Which of the films with (001) faces that contain oxygen has the wanted band gap

The search covers 10 films with (001) faces that contain oxygen, looking for a band gap of 1.2 eV give or take 0.2 eV. Each candidate is calculated in turn, with PBEsol in GPAW 26.7.0. Values of mean nearest-neighbour distance for the candidates come from earlier calculations and are given below.

| candidate | crystal structure | film | mean nearest-neighbour distance (Å) |
|---|---|---|---|
| SrWO4(001) | I4_1/a | 8.9 Å | 1.9067 |
| Al2O3(001) | C2/m | 16.4 Å | 1.7812 |
| NbInO4(001) | P2/c | 10.3 Å | 1.9243 |
| CaSO4(001) | Cmcm | 14.0 Å | 1.6266 |
| Ta2ZnO6(001) | C2 | 5.8 Å | 1.8512 |
| ZrSiO4(001) | I4_1/a | 5.2 Å | 1.7385 |
| AlPO4(001) | P2_1 | 4.5 Å | 1.5778 |
| Mg2CdO3(001) | – | 7 Å, Mg at the surface | 2.1422 |
| TaAlSeO3(001) | – | 10 Å, Se at the surface | 1.9805 |
| Ba2IrO4(001) | I4/mmm | 6.6 Å | 2.2291 |

For films with (001) faces that contain oxygen, earlier results link a larger mean nearest-neighbour distance with a smaller band gap in most cases. That trend steers the choice of candidate.

The search starts with Al2O3(001), whose band gap comes out at 2.8 eV.

Above the target, so the search moves to a larger mean nearest-neighbour distance. TaAlSeO3(001), with 1.9805 Å, gives 1.2 eV.

TaAlSeO3(001) meets the target with 1.2 eV, after two runs.